Which of 14 crystals of space group Pmm2 that contain selenium has a lattice parameter a of 4.1790 Å within 0.0200 Å? The lattice parameter a is calculated with PET-OMat-S in UPET, one candidate at a time.

The known mean atomic mass of the candidates is as follows:

```
candidate     mean atomic mass (u)
BeCd2HgSe4                      94
Mg2Cd2Te2SeS                    80
Sn4Te2SeS                      105
ZnPbSeS                         96
Ba2ZrTiSe6                      89
Li2TiPbSe4                      73
Cu3TeSe                         79
BePbSeS                         82
CdHgSeS                        106
Zn4SeS3                         55
Mg3HgSe2S2                      62
Cd4TeSe3                       102
MgMnSeS                         48
Mg2Zn2SeS3                      44
```

For crystals of space group Pmm2 that contain selenium, earlier results indicate that the lattice parameter a is mostly larger where the mean atomic mass is higher. This guides the choice.

The search begins with MgMnSeS, with a lattice parameter a of 4.0942 Å.

Too low. The next candidate has a higher mean atomic mass: Zn4SeS3, at 55 u, gives 3.9015 Å.

The result for Zn4SeS3 moved away from the target, against the rule of thumb, so the mean atomic mass is not all that counts. The search continues. A higher mean atomic mass should raise the result, so Cu3TeSe (79 u) is calculated next, giving 3.9634 Å.

Since the result is too low, we turn to a higher mean atomic mass and take BeCd2HgSe4 (94 u). It gives 4.1666 Å.

The search therefore ends here, with this crystal as the one sought.